The aim is to identify which of 10 crystals that contain gallium has an electronic permittivity of 4.1, within 0.2. The electronic permittivity is calculated for one candidate at a time with r2SCAN+D3(BJ)-ATM in the unnamed code. The geometries were taken from an earlier relaxation with r2SCAN.

The following values of band gap were taken from earlier calculations on the candidates.

```
candidate,structure,band gap (eV)
Ga2InAg3S6,C2/m,1.40
Ga2TeSe2,I4_1md,2.12
Ga2TeSeS,Cc,2.26
AlGa3InBP6,P1,1.49
GaCd2AgS4,I-42m,1.45
Ga2O3,C2/m,3.02
Al2Ga3InP6,C2,1.88
AgGaS2,R-3m,1.24
ScGaSiGeO7,P1,4.65
Al2Ga2As3P,P-4m2,1.59
```

Earlier results for crystals that contain gallium show that those with a larger band gap mostly have a lower electronic permittivity. This is used to guide the choice of candidates. The search begins with Ga2TeSe2, giving 6.3. As the last result is too high, Ga2O3 (C2/m), with a larger band gap (3.02 eV), was calculated next and gave 3.8. As the last result is too low, Ga2TeSeS, with a smaller band gap (2.26 eV), was calculated next and gave 6.1. After three runs, the search was concluded. According to the guiding rule and the values computed so far, a suitable crystal would be expected to have a band gap in the range from 2.26 eV to 3.02 eV. None of the remaining candidates lies in this range. Of the crystals examined, Ga2O3 (C2/m) came closest, with 3.8.